Which of the crystals of space group Pmmm that contain oxygen meets a target density

The aim is to find, among 9 crystals of space group Pmmm that contain oxygen, one with a density of 7.18 g/cm³, give or take 0.07 g/cm³. Candidates are calculated one by one with MACE-MPA-0 in MACE.

Already known for all candidates is the mean atomic mass, listed below.

| candidate | mean atomic mass (u) |
|---|---|
| Sr2MnGaO5F | 39.9 |
| Ca3MgO4 | 26.1 |
| Hf2TiGeO8 | 50.5 |
| W3TeO12 | 54.4 |
| BaSrZrRuO6 | 51.3 |
| W2MoTeO12 | 49.0 |
| BaSrHfSnO6 | 61.8 |
| BaMgZrHfO6 | 52.7 |
| BaCaZrHfO6 | 54.3 |

Earlier results for crystals of space group Pmmm that contain oxygen show that those with a higher mean atomic mass mostly have a higher density, which helps guide the choice.

The first candidate is Ca3MgO4, with a density of 3.31 g/cm³. That is too low, so a crystal with a higher mean atomic mass is next: BaSrHfSnO6, whose mean atomic mass is 61.8 u. It gives 7.15 g/cm³. This crystal meets the target, so the search is done.